Which of 10 crystals that contain calcium has an effective electron mass of 0.540 mₑ, within 0.010 mₑ? The effective electron mass is calculated with LDA in SIESTA, one candidate at a time. The table below gives the band gap of every candidate, taken from earlier calculations.

```
candidate   structure  band gap (eV)
Ca3MgSe4         Imm2           2.10
CaSeO4         P6_222           2.94
Na2CaH2Cl2     P4/mmm           2.21
CaSeO4         I4_1/a           2.75
Ca2SiO4        I4/mmm           4.22
Ca2ScTaO6       Fm-3m           3.05
CaZn3O4         I-42m           1.74
Ca4SbPO          I4mm           1.01
CaZrO3         I4/mcm           3.61
Ca2MgSe3        P-3m1           2.12
```

The search relies on a trend seen in earlier results for crystals that contain calcium. Those with a larger band gap mostly have a larger effective electron mass.

For a start, Ca4SbPO is taken. Its effective electron mass is 0.212 mₑ. Too low. The search moves to a larger band gap and takes CaSeO4 (I4_1/a) (2.75 eV). Its result is 0.566 mₑ. Too high. The search moves to a smaller band gap and takes Na2CaH2Cl2 (2.21 eV). Its result is 0.541 mₑ. The result meets the target value 0.540 mₑ. This crystal is the one sought, found after three runs.